Goal: a volume per atom of 12.0 Å³, within 0.4 Å³, among 9 crystals of space group Pmm2. One candidate per run, calculated with GFN1-xTB in tblite. The mean atomic mass is available for all candidates beforehand:

| candidate | mean atomic mass (u) |
|---|---|
| TiSi3C4 | 22.5 |
| Ga4SbAs3 | 78.2 |
| SiGeSn2 | 84.5 |
| ZrHfTi2Se8 | 83.1 |
| TaW3S8 | 82.4 |
| Ge11Sn5 | 87.0 |
| Al2Ga2SbAs3 | 67.5 |
| In4SbAsP2 | 89.7 |
| Al3BAsP3 | 32.4 |

Within crystals of space group Pmm2, candidates with a higher mean atomic mass have mostly shown a larger volume per atom in earlier results, which directs the selection.

Starting with SiGeSn2, the result is 27.6 Å³.

This is too high, so the next candidate has a lower mean atomic mass: TiSi3C4, with 22.5 u. It gives 12.1 Å³.

This crystal is the match, found after two runs.